The question is which of 9 iron-doped crystals has a substitution energy of 3.051 eV, within 0.060 eV. The substitution energy is calculated one candidate at a time with r2SCAN+D3(BJ) in VASP. The candidates and their changes in volume per atom, known from earlier calculations, are shown in the table below.

```
candidate	crystal structure	defect	change in volume (%)
NbWS4	P-6m2	Fe-doped, cell of 24 atoms	-2.571
W3MoS8	Pmm2	Fe-doped, cell of 24 atoms	-0.376
SiS2	CdI2 type	Fe-doped, cell of 27 atoms	-0.490
WMo3S8	Imm2	Fe-doped, cell of 24 atoms	-0.358
WSeS	P-6m2	Fe-doped, cell of 24 atoms	-0.221
TaMoSe2S2	P-6m2	Fe-doped, cell of 24 atoms	-2.463
WMoSeS3	P3m1	Fe-doped, cell of 24 atoms	-0.356
WMoSe2S2	P-3m1	Fe-doped, cell of 36 atoms	-0.247
GaSe	P-6m2	Fe-doped, cell of 32 atoms	-0.584
```

For iron-doped crystals, earlier results link the change in volume per atom and the substitution energy. Where the change in volume per atom is larger, the substitution energy is mostly higher. This guides the selection.

1. The first candidate is Fe-doped TaMoSe2S2. Its substitution energy comes out as 2.510 eV.
2. The target is higher than this result. A candidate with a larger change in volume per atom is therefore chosen. Fe-doped GaSe, at -0.584 %, gives 1.686 eV.
3. For Fe-doped GaSe, the result went the wrong way. The change in volume per atom alone does not determine the outcome. As the value was too low, Fe-doped WSeS was taken next because of its larger change in volume per atom of -0.221 %. A value of 2.993 eV was obtained.

This crystal fulfils the target of 3.051 eV. The search is complete.